At what biaxial strain in the (001) plane does the maximum zone-centre phonon frequency without LO shift of WSi2 (I4/mmm) reach 460 cm⁻¹, to within 1 cm⁻¹? This is answered with a series of PET-MAD-S 1.6 calculations in UPET. Runs are possible at -3.6, -2.4, -1.2 and 0 % and at no other setting.

The first run, at 0 %, gives 450 cm⁻¹. With the first run at the limit of the range giving too low a value, the remaining settings all lie on one side of it. Of these, -1.2 % is taken next. The result is 455 cm⁻¹. The last two runs, joined by a straight line, point to about -2.4 %. Running at the nearest available setting, -2.4 %, gives 460 cm⁻¹. The result is close enough to 460 cm⁻¹, and the search stops here after three runs.